### Target minimum direct gap within crystals of space group P3m1

Among 14 crystals of space group P3m1, one with a minimum direct gap of 0.692 eV within 0.100 eV is sought. r2SCAN+D3(BJ) calculations in GPAW, one candidate at a time. Crystal structures relaxed with PBE+D3(BJ) before these calculations.

Already known mean atomic mass per candidate:

| candidate | mean atomic mass (u) |
|---|---|
| Sn3SeS5 | 66.2 |
| Ga6In2Se5S3 | 71.2 |
| Al4SeS3 | 35.4 |
| BaSiN2 | 48.4 |
| GaIn5Se5S | 89.2 |
| GaInTeSe | 97.8 |
| MgZnAsI | 72.9 |
| Ga2In2TeSe3 | 91.7 |
| Sr2I3Br | 106.0 |
| AlGa4In3Te8 | 104.4 |
| Ga2Tl2Se3S | 102.1 |
| ZnHgAsI | 116.9 |
| SiSeS | 46.4 |
| Cd2AsI | 106.7 |

For crystals of space group P3m1, earlier results link a higher mean atomic mass mostly to a smaller minimum direct gap. The choice of candidates follows this.

GaInTeSe first. Its minimum direct gap comes out as 0.330 eV. Below the target, so a lower mean atomic mass is tried next. Ga2In2TeSe3, at 91.7 u, gives 0.533 eV. A straight line through the last two results puts the target at a mean atomic mass of about 86.9 u. Nearest among those left is GaIn5Se5S (89.2 u), giving 0.646 eV. This crystal is the one looked for, and the search ends here.